For Hf2TiMoSi4 (Pm), the task is to tune the biaxial strain in the (001) plane until the density is 8.16 g/cm³, within 0.01 g/cm³. Each setting is calculated with PBE in VASP 6.6.1. The setup allows runs at -2, -1, 0, +1 and +2 % only, and nothing in between.

A first run at +2 % yields 7.86 g/cm³.

Our current value was too low. Physics helps here: stretching a crystal usually lowers its density. That fixes the side of the next setting, 0 %, and the run there gave 8.01 g/cm³.

A straight line through the last two runs reaches the target at about -2.0 %. The nearest setting available is -2 %, and it gives 8.16 g/cm³.

The run at -2 %, giving 8.16 g/cm³, meets the target of 8.16 g/cm³. It took three runs.